For Fe7Ni (Cmmm), the question is which biaxial strain in the (001) plane gives a mean nearest-neighbour distance of 2.401 Å, within 0.001 Å. Calculations with PBEsol, run in VASP 6.6.1, are used to answer it. For this question, results exist at 0, +1.2, +2.4 and +3.6 % only.

The first run, at +1.2 %, gives 2.406 Å.

That lies too high. To learn which way the value moves, a second run is made at 0 %. It gives 2.410 Å.

Drawing a straight line through the last two points gives about +2.7 % for the target. The nearest setting we can use is +2.4 %. It gives 2.401 Å.

The value is within the tolerance, which completes the search after three runs.